Selecting one of the crystals of space group P-6m2 that contain selenium by its band gap

The aim of this search is a band gap of 0.503 eV within 0.070 eV among 13 crystals of space group P-6m2 that contain selenium. The band gap of each candidate was calculated individually with PBEsol in the unnamed plane-wave code. From earlier calculations, I have the following values of volume per atom for the candidates.

| candidate | volume per atom (Å³) |
|---|---|
| Na2LiCuSe2 | 19.651 |
| Mn2TeSe | 19.604 |
| La2HSe2F | 19.737 |
| La2HSeSF | 18.942 |
| Ta2SeS | 16.023 |
| Nb2SeS | 16.182 |
| Pb4Se3S | 34.052 |
| Mg4As2Se | 27.071 |
| NaLiSe2 | 21.932 |
| Co2SeS | 12.914 |
| Cu2TeSe | 18.055 |
| AlGaIn2Se6 | 24.296 |
| Pb6TeSe5 | 35.959 |

In earlier results for crystals of space group P-6m2 that contain selenium, the ones whose volume per atom is larger mostly have a band gap that is larger. This trend, which I apply only within crystals of space group P-6m2 that contain selenium, guided the choice.

The band gap of Pb4Se3S, the first candidate, is 1.032 eV. Since the result exceeds the target, the next candidate has a smaller volume per atom. I took Mg4As2Se (27.071 Å³) and obtained 0.548 eV. The search therefore ends here, with this crystal as the one sought.